The question here is at which biaxial strain in the (0001) plane the volume per atom of TaSiC2 (P3m1) reaches 12.876 Å³, within 0.050 Å³. Calculations with PBE in VASP 6.6.1 are used to answer it. Within this work, runs are possible at 0, +1.5, +3 and +4.5 % and at no other settings.

At 0 %, the first run yields 12.455 Å³.

It is known that stretching a crystal usually gives it more volume. With the present value too low, the next run therefore uses +3 %, which yields 12.978 Å³.

Between 0 % and +3 % the target must be reached, so a run is made at +1.5 %, giving 12.719 Å³.

The search ends without a match. Between +1.5 % and +3 %, which are neighbours among the available settings, the result passes the target of 12.876 Å³, yet both values stay outside the tolerance. Of the two, +3 % comes closest, at 12.978 Å³, and linear interpolation places the target near +2.4 %.

The table below lists all runs described above, in the order in which they were carried out.

| strain (%) | volume per atom (Å³) |
|---|---|
| 0 | 12.455 |
| 3 | 12.978 |
| 1.5 | 12.719 |